Matching a wanted volume per atom within a set of crystals that contain tin

The task is to find a crystal with a volume per atom of 11.133 Å³, within 0.800 Å³. There are 11 crystals that contain tin to choose from. We calculate them one by one with PBE+D3 in CP2K 2026.2.

The table gives the known mean atomic mass of each candidate.

| candidate | structure | mean atomic mass (u) |
|---|---|---|
| K2SnBr6 | P4/mnc | 75.1 |
| AgSn3 | Cu3Au type | 116.0 |
| Zn4SiSnO8 | F-43m | 38.3 |
| SnSeS | P6_3mc | 76.6 |
| Cs2GeSnCl6 | P4/mmm | 67.0 |
| SnO2 | P4_2/mnm | 50.2 |
| ZnCdSn2O6 | Cm | 51.1 |
| Zn5SnS6 | P3m1 | 53.2 |
| CuAgSnSe3 | Cm | 87.8 |
| SnBi4 | I4/mmm | 190.9 |
| GeSnO4 | C2 | 42.6 |

Earlier results for crystals that contain tin show a pattern. Those with a higher mean atomic mass mostly have a larger volume per atom. We use this to choose the next candidate.

The search begins with K2SnBr6, which gives 33.791 Å³. The value is above the target. Next comes Zn4SiSnO8, whose mean atomic mass is lower at 38.3 u. The result is 11.020 Å³. This crystal meets the target of 11.133 Å³. The search ends after two runs.